Using BLYP in Quantum ESPRESSO, I searched for the pressure at which SiO2 (P6_322) has a change in volume per atom of -12.365 %, within 0.500 %. Keep in mind that calculations could only be done for 2, 4, 6 and 8 GPa.

At 4 GPa, the first calculation comes out at -9.256 %. Since the value is too high and a single point gives no direction, I tried 2 GPa next, which gives -5.125 %. A straight line through the last two runs reaches the target at about 5.5 GPa. The nearest available setting is 6 GPa, which gives -12.455 %. That is within tolerance of the target, so the search stops here.